My goal was a strain normal to the plane of −0.5 % for Mg3P2 (Pn-3m), within 0.1 %, by adjusting the biaxial strain in the (111) plane. I did the calculations in SevenNet at the SevenNet-0 level. I can't choose the setting freely. The runs can be done at -1.5, -0.75, +0.75 and +1.5 % and at no other values.

My first run, at −0.75 %, gave 0.5 %.

The value so far was too high. Since a crystal that is stretched in a plane usually gets thinner across it, I knew which side to go to, and the next run at +0.75 % gave −0.5 %. Close enough to the target, so I stopped here.